Target: a volume per atom of 10.04 Å³ for SiC (R3m), within 0.03 Å³. The setting varied is biaxial strain in the (0001) plane, and the volume per atom is calculated with r2SCAN using the unnamed code. Runs are available only at -1.6, -0.8, 0, +0.8 and +1.6 %.

Starting at 0 % yields 10.33 Å³. At this stage the value is too high. Given that stretching a crystal usually gives it more volume, -1.6 % is the setting to try. It returns 10.03 Å³. The result meets the target (10.04 Å³) within tolerance. Search complete.